This search determines which of 15 crystals that contain cadmium reaches a band gap of 0.73 eV within 0.09 eV. The band gap is obtained with PBE in SIESTA 5.4.2, for one candidate per run.

Values of formation energy for all candidates are available from earlier calculations and are given in the table.

| candidate | formation energy (eV/atom) |
|---|---|
| ZnAl4CdO8 (C2/m) | -2.3402 |
| Zn3Cd2O5 (Imm2) | -1.3047 |
| Mg3Zn2CdTe6 (Pm) | -0.5991 |
| VCdSO2 (P4/mmm) | -1.4700 |
| Mg8ZnCdO10 (R-3m) | -2.5421 |
| SrCd3O4 (R-3m) | -1.6503 |
| Mg3CdCo2Te6 (Pm) | -0.2507 |
| Al2Cd4CuIr (R3m) | 0.0444 |
| LaCd2Ge2 (P-3m1) | -0.3516 |
| CdPb2Te3 (P-3m1) | -0.3825 |
| CdSnS2 (R-3m) | -0.5100 |
| Rb2Cd8AsP5 (P2/m) | -0.2321 |
| CdAg (CsCl type) | -0.1032 |
| TaCd2BiO6 (R-3) | -1.8386 |
| SrCaCd2O4 (P4/mmm) | -1.8177 |

For crystals that contain cadmium, earlier results indicate that formation energy and band gap mostly move in opposite directions: a higher formation energy goes with a smaller band gap. This relation is used to select candidates. For CdAg, the first crystal calculated, the band gap comes out as 0.00 eV. Below target. Selecting a lower formation energy: Mg3Zn2CdTe6, formation energy -0.5991 eV/atom, result 1.39 eV. The two most recent results, on a straight line, reach the target at a formation energy of approximately -0.3636 eV/atom. Calculated next: LaCd2Ge2 (-0.3516 eV/atom), with 0.00 eV. A straight line through the last two results puts the target at a formation energy of about -0.4816 eV/atom. Of the remaining candidates, CdSnS2 (-0.5100 eV/atom) comes nearest. It gives 0.38 eV. Outcome: no match. Expected range of formation energy, derived from the results so far and the search rule: -0.5991 eV/atom to -0.5100 eV/atom. Untried candidates within this range: none. Closest computed value: 0.38 eV, for CdSnS2. Runs performed: four runs.